We want a crystal with a volume per atom of 26.642 Å³, to within 0.700 Å³, from a list of 11 crystals of space group Cm. The calculations, with PBEsol in VASP, go one candidate at a time. The mean atomic mass of every candidate is already known and is listed in the table below.

\begin{tabular}{lr}
\hline
candidate & mean atomic mass (u) \\
\hline
ZrTiO4 & 33.8 \\
CoNiRu & 72.9 \\
ZnCdHg4Te6 & 145.5 \\
FeCoNiPt & 92.1 \\
Ga2InSb2As & 95.5 \\
Mn2MoSiO7 & 31.4 \\
Al2SbAs2P & 59.4 \\
Zr2SnPb3O9 & 71.1 \\
Y2Tl2TeS3 & 101.3 \\
Al2GaInSb4 & 90.7 \\
Al4GaSb3As2 & 69.3 \\
\hline
\end{tabular}

For crystals of space group Cm, earlier results suggest a useful rule: where the mean atomic mass is higher, the volume per atom is mostly larger too. This helps decide which candidate to try.

The first candidate is FeCoNiPt, whose volume per atom comes out at 11.935 Å³. Too low, so we move to a higher mean atomic mass. The choice is ZnCdHg4Te6, whose mean atomic mass is 145.5 u, and its result is 33.323 Å³. Too high, so we move to a lower mean atomic mass. The choice is Y2Tl2TeS3, whose mean atomic mass is 101.3 u, and its result is 26.916 Å³. With this, the target of 26.642 Å³ is met within the tolerance, and the search among the crystals is over.